For InP (wurtzite), the strain along [0001] under uniaxial stress is changed until the mean nearest-neighbour distance is 2.5677 Å, within 0.0007 Å. All runs are done with Vashishta in LAMMPS. Only the values 0, +1.2, +2.4 and +3.6 % can be sampled in the calculations.

At 0 %, the first run gives 2.5534 Å.

The value is too low at this point. We moved to +1.2 %, since stretching a crystal usually moves its atoms apart. The new value is 2.5646 Å.

The last step went the right way but not far enough. The next run is at +2.4 %, further on, and gives 2.5662 Å.

The last two runs, joined by a straight line, point to about +3.5 %. At +3.6 %, the nearest available setting, the result is 2.5681 Å.

The value is within the tolerance. No further runs are needed. The search took four runs.

The following table gives all runs above, in the sequence in which they were made.

```
strain (%)  mean nearest-neighbour distance (Å)
0                                        2.5534
1.2                                      2.5646
2.4                                      2.5662
3.6                                      2.5681
```